# A search among point defects in crystals that contain gallium for a given change in volume per atom

Goal: find, among 13 point defects in crystals that contain gallium, a crystal whose change in volume per atom is within 0.100 % of −0.797 %. The change in volume per atom of each candidate is calculated separately with PBE+D3(BJ) in GPAW. For each candidate, the distance to the site's neighbours is known from earlier calculations:

\begin{tabular}{lrrr}
\hline
candidate & crystal structure & defect & mean distance to neighbours (Å) \\
\hline
Ga4SeS3 & P3m1 & C-doped, cell of 32 atoms & 1.9768 \\
Ga3InTe4 & P3m1 & 25\% Cl, +2\% biaxial strain in the (0001) plane & 2.5631 \\
Ga4Te3Se & P3m1 & S-doped, cell of 32 atoms & 2.4499 \\
Ga4Te2SeS & P3m1 & Ge-doped, cell of 32 atoms & 2.5194 \\
Ga2TeS & P-6m2 & 6.25\% Zn, +1.5\% biaxial strain in the (0001) plane & 2.5587 \\
GaInSeS & R3m & Zn-doped, cell of 28 atoms & 2.4462 \\
Ga3InTe2Se2 & P3m1 & 12.5\% As & 2.4849 \\
GaIn3Se3S & P3m1 & As-doped, cell of 32 atoms & 2.4621 \\
Ga3InTeSe3 & P3m1 & Ge-doped, cell of 32 atoms & 2.6258 \\
Ga3InSe3S & P3m1 & Zn-doped, cell of 32 atoms & 2.4832 \\
GaInS2 & P-6m2 & Sn-doped, cell of 32 atoms & 2.5697 \\
GaSBr & Pmmn & Te-doped, cell of 24 atoms & 2.6721 \\
GaInSe2 & R3m & 25\% Pb, +2\% biaxial strain in the (0001) plane & 2.8442 \\
\hline
\end{tabular}

For point defects in crystals that contain gallium, earlier results indicate that the change in volume per atom is mostly larger where the distance to the site's neighbours is larger. The choice of candidates follows this trend. For Zn-doped GaInSeS, the first candidate, the change in volume per atom comes out at −2.086 %. The result falls short of the target. Moving to a larger distance to the site's neighbours, we take Ge-doped Ga3InTeSe3 (2.6258 Å), which gives −0.803 %. This crystal fits the requirement within the tolerance, which completes the search after two runs.